### Finding the pressure at which Cu3AsSe3S (R3m) reaches a chosen density

The task is to find the pressure at which Cu3AsSe3S (R3m) has a density of 5.46 g/cm³, allowing a deviation of 0.01 g/cm³. To do so, we perform calculations with r2SCAN in the unnamed code. The calculations can be carried out only at the following settings: 0, 1, 2 and 4 GPa.

We begin at 0 GPa and obtain 5.39 g/cm³. Our result is too low, and we use what is known to decide the next step. As pressure raises the density, the appropriate setting is 1 GPa. With it we obtain 5.46 g/cm³. At 1 GPa we obtain 5.46 g/cm³, which is within the tolerance. The search is complete after two runs.